**Searching among crystals of space group I-42m that contain selenium for a target effective hole mass**

Among 10 crystals of space group I-42m that contain selenium, one is sought with an effective hole mass of 0.21 mₑ, within 0.04 mₑ. Since each effective hole mass must be calculated with PBEsol in the unnamed plane-wave code, the candidates are taken one by one. The table below lists the band gap of every candidate, taken from earlier calculations.

\begin{tabular}{lr}
\hline
candidate & band gap (eV) \\
\hline
GaCd2AgSe4 & 0.318 \\
AlCd2AgSe4 & 0.713 \\
MgCd2HgSe4 & 0.605 \\
BaLi2GeSe4 & 1.197 \\
Mg2GaCuSe4 & 0.939 \\
Li2HgSiSe4 & 1.250 \\
Mg2ZnCdSe4 & 1.589 \\
Zn2AlAgSe4 & 1.044 \\
Ca2GaAgSe4 & 1.277 \\
LiAlCd2Se4 & 1.628 \\
\hline
\end{tabular}

In earlier results for crystals of space group I-42m that contain selenium, the band gap and the effective hole mass mostly rise together: a larger band gap goes with a larger effective hole mass. This is used to select the next candidate.

Starting with GaCd2AgSe4, the effective hole mass is found to be 0.12 mₑ. The result falls short of the target. The next candidate therefore has a larger band gap: MgCd2HgSe4 (0.605 eV), which gives 0.18 mₑ. The result falls within the tolerance, and the search among the crystals stops here after two runs.